Using UPET at the PET-OMat-S level, we search for the biaxial strain in the (001) plane at which YAl3In2N6 (Cm) attains a strain normal to the plane of 0.87 %, to within 0.09 %. The search is restricted to the discrete settings -1, -0.5, +0.5 and +1 %.

A first run is performed at -0.5 % and gives 0.43 %. The present value is too low. Because a crystal that is stretched in a plane usually gets thinner across it, the appropriate next setting is -1 %, and this yields 0.87 %. Agreement with 0.87 % is thus achieved within the tolerance, concluding the search after two runs.